The aim was to find the biaxial strain in the (0001) plane at which GaAlN2 (P3m1) attained a volume per atom of 11.00 Å³ within 0.02 Å³. Calculations were performed with PBEsol in VASP. Only the settings -1, -0.5, 0, +0.5 and +1 % were available for the calculations.

We started at 0 % and obtained 10.92 Å³. Because stretching a crystal usually gives it more volume and the last result was too low, the search proceeded to +0.5 %. This run gave 11.00 Å³. The target of 11.00 Å³ was thus met within the tolerance, and no further runs were made.